For NaNO3 (R-3c), the mean nearest-neighbour distance should come to 1.447 Å, within 0.001 Å, and the task is to find the pressure that does this. Calculations are made with LDA in CP2K. The calculations can be set up at 0, 2.5, 5 and 7.5 GPa, and at no other settings.

Starting at 0 GPa, the calculation gives 1.467 Å. So far the result is too high. It is known that pressure usually brings the atoms closer together. That points to 5 GPa as the next setting, and it gives 1.447 Å. The target of 1.447 Å is now met within the tolerance, so the search ends after two runs.